### Finding the thickness of a hydrogen-capped film with (11-20) faces that gives Si3Ge (R3m) a chosen electron affinity

This section finds the thickness of a hydrogen-capped film with (11-20) faces at which Si3Ge (R3m) has an electron affinity of 2.968 eV, within 0.040 eV. The runs use PBEsol in the unnamed plane-wave code. The calculations cover only the settings 3.9, 7.8, 11.6 and 15.5 Å.

The search starts at 7.8 Å. This gives 3.543 eV. The value is too high. The direction is not yet known. A second run at 15.5 Å gives 3.781 eV. The value moved away from the target. So the next run is at 3.9 Å, on the other side. It gives 2.970 eV. That is within the tolerance, so no further run is needed.